To find out which pressure brought the band gap of Ba2ZrTiO6 (Fm-3m) to 2.30 eV (within 0.01 eV), I did a series of calculations in ABINIT 10.8.3 with LDA. The geometries came from an earlier relaxation with PBE. I was limited to runs at 0, 5, 10, 15 and 20 GPa, so no intermediate settings were tried.

Starting at 10 GPa, I got 2.37 eV.

The value was above the target, but a single run gave no direction, so I tried 5 GPa as well. That gave 2.31 eV.

That was within the tolerance of the target, so the search stopped there.